The question here is at which pressure the lattice parameter a of CaTi2Pb2 (P4/nmm) reaches 4.3869 Å, within 0.0100 Å. I answer it with calculations using PET-OMAD-S in UPET 0.3.1. For reference, the settings that can be run are 0, 2, 4 and 8 GPa. Values in between cannot be computed directly.

The first run, at 0 GPa, gives 4.4581 Å. So far the result is too high. It is known that pressure usually shortens the lattice parameters. That points to 2 GPa as the next setting, and it gives 4.3814 Å. This meets the target of 4.3869 Å within the tolerance, which ends the search. By interpolation, the value would be exactly 4.3869 Å near 1.86 GPa.